Runs with PET-OMat-S in UPET are used to pin down the strain along [0001] under uniaxial stress at which the mean nearest-neighbour distance of Cu5AuSn6 (P-3m1) equals 2.626 Å, to within 0.002 Å. Runs can only be done at -1.5, -0.75, 0, +0.75 and +1.5 %. Nothing in between is available.

Starting at 0 %, the result is 2.647 Å. Because stretching a crystal usually moves its atoms apart, and the current value is too high, −1.5 % is the setting to try next. It gives 2.627 Å. This meets the target of 2.626 Å to within the tolerance, and the search ends.